In this example, the question is at which strain along [001] under uniaxial stress the volume per atom of ZnPdP4 (Pc) reaches 16.98 Å³, within 0.02 Å³. To answer it, we run calculations with PET-MAD-S 1.6 in UPET 0.3.1. You cannot pick any value you like here. Runs are possible at -3, -2, -1 and 0 %, and at no other settings.

As a first run, we take -1 %. This gives 16.94 Å³. So far the value is too low. Since stretching a crystal usually gives it more volume, the next setting should lie on the side this points to, so we try 0 %. It gives 17.03 Å³. Here no available setting hits the target. Between -1 % and 0 %, two neighbours, the results fall on either side of 16.98 Å³, and both miss the tolerance. The nearest result comes from -1 %: 16.94 Å³. A straight-line estimate puts the target at about -0.6 %.